Here we search for the biaxial strain in the (11-20) plane that brings the mean nearest-neighbour distance of Al2GaIn2As5 (R3m) to 2.4964 Å, to within 0.0010 Å. Each trial is a calculation with CHGNet 0.3.0 in the chgnet package. Only -3, -2, -1 and 0 % are available as settings for the runs, and any answer must be chosen from among them.

Our first calculation, at 0 %, yields 2.5191 Å. Since the result so far is too high and since stretching a crystal usually moves its atoms apart, the sensible next step is -2 %. Running it gives 2.5034 Å. The last two runs define a straight line that crosses the target at around -2.9 %. At -3 %, the closest setting to that, the result is 2.4968 Å. This is close enough to 2.4964 Å to count as a match, so no further runs are needed. In total we made three runs.